**Matching a target density within a set of crystals that contain tantalum**

Out of 10 crystals that contain tantalum, which one has a density of 5.72 g/cm³, to within 0.10 g/cm³? I calculated the candidates one by one with rev-vdW-DF2 in VASP. The table below lists the mean atomic mass of each candidate, which is known in advance.

```
candidate    structure  mean atomic mass (u)
TaSnTe2S2        P-6m2                103.16
TaPt2Se6          C2/m                116.10
ZrHfTaNbSe8         Pm                 97.94
TaNb2ReS8         P2/m                 67.45
TaCrS4           P-6m2                 60.20
Ti2TaVSi8         C222                 46.03
Ta2ReSe4S2        P3m1                103.12
Ta2Mo2Se7S        P3m1                 94.89
TaNbPdS6            Cm                 63.63
Ta3WSe7S          P3m1                109.30
```

Among crystals that contain tantalum, the earlier results show a trend: a higher mean atomic mass mostly comes with a higher density. This tells us where to look. Starting with TaPt2Se6, the calculated density is 8.76 g/cm³. Since the result is too high, I moved to a crystal with a lower mean atomic mass, namely TaCrS4 (60.20 u), which gives 5.65 g/cm³. With 5.65 g/cm³, TaCrS4 is within tolerance, and the search stops after two runs.